The band gap of Si3N4 (I-43d) is calculated at several values of shear strain between [001] and [110] with LDA in SIESTA, until it reaches 3.765 eV to within 0.009 eV. The settings open to calculation are limited to 0, +1.12, +2.25 and +3.38 %.

The search begins at +1.12 %, which gives 3.829 eV.

As the result is too high and the direction is not yet known, a further run is made at +2.25 %. This gives 3.766 eV. This lies within the tolerance, so the search ends here.